We look among 13 crystals with the fcc structure for one with an elastic constant C11 of 143 GPa, within 20 GPa. The elastic constant C11 is calculated for one candidate at a time, with PBEsol in VASP.

Earlier calculations give the volume per atom of each candidate:

```
candidate	volume per atom (Å³)
Pr	22.687
Sn	26.604
Gd	30.427
Ca	40.582
Cs	109.095
Sc	23.581
Zn	14.192
Au	16.987
Ru	13.375
Tc	14.041
Pt	15.023
Hf	21.509
Cu	11.344
```

Earlier results for crystals with the fcc structure show that a larger volume per atom mostly goes with a lower elastic constant C11. This guides the choice.

1. The search begins with Cs, which gives 2 GPa.
2. Since the value is too low, we try Ca. Its volume per atom of 40.582 Å³ is smaller. The result is 23 GPa.
3. Below the target, the search moves to a smaller volume per atom and takes Pr (22.687 Å³). This gives 32 GPa.
4. Since this is too low, a crystal with a smaller volume per atom is taken next: Ru, with a volume per atom of 13.375 Å³, which gives 523 GPa.
5. A straight line gives about 20.582 Å³ for the volume per atom. Among the remaining crystals, Hf (21.509 Å³) is nearest. The result is 147 GPa.

This crystal matches the target of 143 GPa. No further candidates are needed.